### Screening point defects in crystals that contain selenium for a target change in volume per atom

From a set of 11 point defects in crystals that contain selenium, a crystal with a change in volume per atom of -2.41 % is sought, with a tolerance of 0.10 %. The change in volume per atom is computed for one candidate at a time using PBE+D3(BJ) in GPAW. For all candidates, the distance to the site's neighbours has already been calculated. The values are collected below.

```
candidate	crystal structure	defect	mean distance to neighbours (Å)
NbSeS	P3m1	8.33% In	2.69
Al4Se3S	R3m	Ga-doped, cell of 32 atoms	2.49
Hf4Te5Se3	P3m1	I-doped, cell of 36 atoms	2.97
GaInSe2	R3m	Cd-doped, cell of 28 atoms	2.68
GaSe	P6_3/mmc	C-doped, cell of 32 atoms	2.11
W2Mo2Se5S3	P3m1	Fe-doped, cell of 36 atoms	2.38
ZrTaSe4	C2/c	25% Al	2.56
V2SeS3	P3m1	8.33% Br	2.54
TiSnSeS3	P3m1	16.7% As	2.61
AlGaSeS	P3m1	Ge-doped, cell of 32 atoms	2.46
ReWSeS3	P3m1	16.7% P	2.43
```

For point defects in crystals that contain selenium, previous results indicate that the change in volume per atom is mostly larger where the distance to the site's neighbours is larger. The next candidate is chosen on this basis.

The first calculation is carried out for TiSnSeS3 with 16.7% As and yields a change in volume per atom of -0.78 %. The value lies above the target. The search therefore moves to ReWSeS3 with 16.7% P, whose distance to the site's neighbours of 2.43 Å is smaller, and obtains -0.50 %. The calculation for ReWSeS3 with 16.7% P moves the result away from the target. Since this contradicts the rule of thumb, the distance to the site's neighbours cannot be the only relevant factor. The search proceeds with the remaining candidates. Being above the target, this result points to a crystal with a smaller distance to the site's neighbours. C-doped GaSe, whose distance to the site's neighbours is 2.11 Å, gives -2.41 %. This is the crystal that was sought, and the search concludes here.